Using Quantum ESPRESSO with rSCAN, we search for the biaxial strain in the (0001) plane at which the band gap of WS2 (P6_3/mmc) equals 0.989 eV within 0.008 eV. Before these calculations, all structures were relaxed using PBE+D3(BJ). The set of available settings is limited to -2, -1, 0, +1 and +2 %.

The first run, at 0 %, gives 0.966 eV.

The result is below the target. To find which way to go, we make a second run at −2 %, which gives 1.016 eV.

From a straight line through the two most recent points, the target lies near −0.9 %. At −1 %, the nearest available setting, the result is 0.990 eV.

That is within the tolerance, so the search finishes after three runs.